Searching crystals of space group R3m that contain selenium for a target shear modulus

Which of 13 crystals of space group R3m that contain selenium has a shear modulus of 14.1 GPa, within 0.5 GPa? We calculate the shear modulus for one candidate at a time, with PET-MAD-S 1.6+D3(BJ) in UPET 0.3.1. For each candidate, earlier calculations provide the formation energy. We list these values below.

| candidate | formation energy (eV/atom) |
|---|---|
| In4TeSe2S | -0.62 |
| Zn2Cd3Se2S3 | -0.84 |
| ScSbTeSe2 | -1.06 |
| GaSe | -0.69 |
| Hg5Se2S3 | -0.25 |
| Bi3SbTe3Se3 | -0.34 |
| Ga2TeSe | -0.54 |
| InSbTeSe2 | -0.45 |
| Zn2TeSe | -0.69 |
| Zn5Te3Se2 | -0.66 |
| ZnSnSe2 | -0.51 |
| Bi2TeSeS | -0.43 |
| Al2TeSe | -0.59 |

The choice follows a trend from earlier results for crystals of space group R3m that contain selenium: a higher formation energy mostly comes with a lower shear modulus.

Candidate one is ScSbTeSe2. The calculation gives 25.9 GPa. This is too high. So we pick a crystal with a higher formation energy: Ga2TeSe, with -0.54 eV/atom. It gives 18.5 GPa. Too high. Bi3SbTe3Se3 has a higher formation energy, -0.34 eV/atom. Its result is 17.9 GPa. The result lies above the target. The next candidate needs a higher formation energy. We take Hg5Se2S3 (-0.25 eV/atom) and get 12.3 GPa. We stop the search after four runs. The results and the rule behind the search say that the wanted crystal should have a formation energy between -0.34 eV/atom and -0.25 eV/atom. None of the untried candidates lies there. Among the crystals tried, Hg5Se2S3 comes closest, at 12.3 GPa.